Search for the biaxial strain in the (110) plane that gives Ba2TiSnO6 (P4/mmm) the wanted volume per atom

Using UPET 0.3.1 with PET-MAD-S 1.6+D3(BJ), a series of runs for Ba2TiSnO6 (P4/mmm) was made to locate the biaxial strain in the (110) plane that gives a volume per atom of 13.19 Å³ to within 0.02 Å³. Only the settings -2.25, -1.5, -0.75 and 0 % were accessible in the calculations.

The first run, at 0 %, gives 13.33 Å³. Because stretching a crystal usually gives it more volume, a result that is too high points to −1.5 % as the next setting. That run gives 13.05 Å³.

A straight line through the last two runs reaches the target at about −0.75 %. The nearest available setting is −0.75 %, which gives 13.19 Å³. With this value inside the tolerance, the search is complete.